The task: find, among 10 crystals of four elements, a crystal whose formation energy equals −0.71 eV/atom to within 0.08 eV/atom. MACE-MPA-0 calculations in MACE 0.3.16 handle one candidate at a time.

For each candidate, the table gives the mean nearest-neighbour distance known from earlier calculations.

| candidate | structure | mean nearest-neighbour distance (Å) |
|---|---|---|
| Ta3Nb3As4C2 | P-3m1 | 2.4735 |
| MgZn3Sn2O8 | R-3m | 2.0327 |
| CoNi2IrSi4 | Pm | 2.3159 |
| Co3Pd2MoSi3 | Amm2 | 2.3469 |
| Zr3Ti4VSi8 | Pmm2 | 2.6017 |
| ZnCu2SnO4 | I-4 | 2.0296 |
| Mg3CdHg4O8 | Pm | 2.0870 |
| Zr3NbW2N6 | Cm | 2.2162 |
| Ba2TiPbO6 | Amm2 | 2.1503 |
| Ca2ScRuO6 | C2/m | 2.0608 |

Earlier results for crystals of four elements show that those with a larger mean nearest-neighbour distance mostly have a higher formation energy. We use this to guide the choice.

First we compute MgZn3Sn2O8 and find a formation energy of −1.77 eV/atom.

We need a larger mean nearest-neighbour distance and take CoNi2IrSi4, with 2.3159 Å. It returns −0.56 eV/atom.

A linear estimate from the last two results suggests a mean nearest-neighbour distance of roughly 2.2808 Å. The closest remaining candidate is Zr3NbW2N6 (2.2162 Å), which yields −0.92 eV/atom.

We now compare the remaining candidates with the range that the search rule and the results define: a mean nearest-neighbour distance between 2.2162 Å and 2.3159 Å. None of them lies inside it, and the search closes here. The nearest value so far is −0.56 eV/atom, for CoNi2IrSi4.